Calculations with PET-MAD-S 1.6+D3(BJ) in UPET, made for one candidate at a time, are used to identify which of 12 crystals that contain cadmium has a transverse speed of sound of 2.070 km/s, within 0.030 km/s.

Known from earlier calculations, the mean nearest-neighbour distance of the candidates is as follows.

| candidate | structure | mean nearest-neighbour distance (Å) |
|---|---|---|
| MgCdHgTe3 | C222 | 2.7978 |
| MgZnCd4Te6 | Cm | 2.7469 |
| Cs3Cd2PbF9 | P-3m1 | 2.4303 |
| Zn3CdSeS3 | P3m1 | 2.3522 |
| Mg2ZnCdTe4 | P-4m2 | 2.7317 |
| Zn2Cd3Se2S3 | R3m | 2.4509 |
| Mg2Cd4TeS5 | P3m1 | 2.5086 |
| Mg7CdTe2Se2S4 | Pm | 2.5051 |
| AlCd2AgTe4 | I-42m | 2.6889 |
| CdCu2SiSe4 | I-42m | 2.3654 |
| GaCd2CuS4 | I-42m | 2.3531 |
| Zn2Cd2SeS3 | R3m | 2.4220 |

Previous results show a trend within crystals that contain cadmium: a larger mean nearest-neighbour distance mostly goes with a lower transverse speed of sound. The search uses this to choose. As a starting point, Cs3Cd2PbF9 is calculated, giving a transverse speed of sound of 2.010 km/s. A smaller mean nearest-neighbour distance is needed after this low result, and Zn2Cd2SeS3, at 2.4220 Å, is calculated next, giving 2.090 km/s. The result matches the target of 2.070 km/s within the tolerance, so this is the crystal that was looked for.